Finding the biaxial strain in the (100) plane that gives FeNi2 (Cmmm) the wanted volume per atom

I want to know at which biaxial strain in the (100) plane the volume per atom of FeNi2 (Cmmm) comes to 11.18 Å³, within 0.01 Å³. To find out, I run PBE calculations in VASP. For this question, I am limited to -1.5, -0.75, 0, +0.75 and +1.5 %.

The first run, at +0.75 %, gives 11.25 Å³.

My result is too high at this point. Since stretching a crystal usually gives it more volume, the next setting should be 0 %. It gives 11.18 Å³. That meets the tolerance, and the search is complete.